Which of 14 crystals of space group P1 has a band gap within 0.200 eV of 3.477 eV? Candidates are calculated one by one with HSEsol in VASP 6.6.1. The calculations use geometries relaxed earlier with PBE. Known values of mean atomic mass for all candidates are listed here.

| candidate | mean atomic mass (u) |
|---|---|
| AlInAg2O4 | 52.7 |
| ZrTiSi2O8 | 26.9 |
| W2MoSi5Ge | 75.2 |
| CsCrAsPTe7 | 107.6 |
| ZrWS4 | 67.2 |
| TiSi2GeN4O2 | 26.5 |
| Ga7Sb3As2P2 | 76.1 |
| Si2GeSnO8 | 31.3 |
| Nb4AsP3 | 67.4 |
| Hf2TiGeO8 | 50.5 |
| ZrHfTi2O8 | 41.1 |
| Ga7Sb3As3P | 79.2 |
| TaNb2VO10 | 41.3 |
| Mg4HfSi2SnN8 | 35.2 |

The candidates are crystals of space group P1. For such crystals of space group P1, earlier results link a higher mean atomic mass with a smaller band gap in most cases. The choice relies on this link.

For the first candidate, CsCrAsPTe7, the band gap comes out as 0.759 eV.

To bring the value up, W2MoSi5Ge is calculated next, with a lower mean atomic mass of 75.2 u. It yields 0.293 eV.

Against the trend, W2MoSi5Ge moves the result away from the target. The search continues, with mean atomic mass treated as a guide rather than a rule. Since the value is below the target, a crystal with a lower mean atomic mass is chosen next. This is Mg4HfSi2SnN8 (35.2 u), which gives 3.552 eV.

The result matches the target of 3.477 eV within the tolerance, so this crystal is the one sought.